## A target band gap among crystals of space group Aem2

Among 9 crystals of space group Aem2, I look for one with a band gap of 0.5 eV, allowing 0.1 eV either way. Each candidate is calculated separately with rev-vdW-DF2 in VASP 6.6.1. Earlier calculations give the mean nearest-neighbour distance of each candidate, listed in the table below.

```
candidate  mean nearest-neighbour distance (Å)
GaBP2                                   1.9637
ScBN2                                   1.6080
GaBN2                                   1.5569
Ge2NF                                   2.0039
GaBSb2                                  2.3843
InBN2                                   1.6155
GeSnO2                                  1.9875
GaBAs2                                  2.0640
AlBN2                                   1.5527
```

Among crystals of space group Aem2, a larger mean nearest-neighbour distance mostly goes with a smaller band gap, as earlier results show. This tells me which candidate to try.

For GaBN2, the first crystal I calculate, the result is 2.6 eV. Since the value is too high, I choose a crystal with a larger mean nearest-neighbour distance, namely Ge2NF at 2.0039 Å. Its result is 0.5 eV. This crystal meets the requirement, so no further candidates need to be checked.